# Ge3Sn (P3m1): mean nearest-neighbour distance against share of Ge replaced by Si

Which share of Ge replaced by Si brings the mean nearest-neighbour distance of Ge3Sn (P3m1) to 2.522 Å? We accept results within 0.003 Å. Each run is done with tblite 0.8.0 at the GFN1-xTB level. Runs are only possible at 0, 16.7, 66.7, 83.3 and 100 %.

Starting point: 100 %. This gives 2.473 Å. Run one sat at the edge of the available settings. The value it gave was too low. So the search can only move one way from here. Next up is 83.3 %, which gives 2.482 Å. A linear estimate from the last two points puts the target near 9 %. We run 16.7 %, the closest setting. It gives 2.522 Å. That is close enough to 2.522 Å. We stop after three runs.